## Screening crystals that contain silicon for a target formation energy

Among 10 crystals that contain silicon, the search looks for a formation energy of −2.606 eV/atom, within 0.040 eV/atom. Each candidate is calculated in turn with SevenNet-l3i5+D3(BJ) in SevenNet. For each candidate, the mean nearest-neighbour distance from earlier calculations is as follows.

\begin{tabular}{lrr}
\hline
candidate & structure & mean nearest-neighbour distance (Å) \\
\hline
Zn2SiSnO6 & R3 & 1.8830 \\
SiGeSn2O8 & P2/m & 1.8879 \\
Ti2SiGeO8 & I-4m2 & 1.7398 \\
ZrNb2Si3O12 & P1 & 1.7009 \\
ZrTi2Si3O12 & P1 & 1.6881 \\
TiSiO4 & F-43m & 1.6596 \\
SnSiO4 & C2 & 1.7680 \\
ZrSiO4 & F-43m & 1.6875 \\
MgSiO3 & Ibam & 1.6905 \\
HfSiC2 & R3m & 1.9731 \\
\hline
\end{tabular}

Guide for crystals that contain silicon, from earlier results: a larger mean nearest-neighbour distance mostly comes with a higher formation energy. Calculated first, HfSiC2 has a formation energy of −0.066 eV/atom. Too high. Next comes ZrSiO4, with a smaller mean nearest-neighbour distance of 1.6875 Å, giving −2.923 eV/atom. Joining the last two results by a straight line points to a mean nearest-neighbour distance of about 1.7192 Å. Among the rest, ZrNb2Si3O12, at 1.7009 Å, is closest. Its result is −2.597 eV/atom. That matches the target of −2.606 eV/atom, so this is the crystal sought. The search ends after three runs.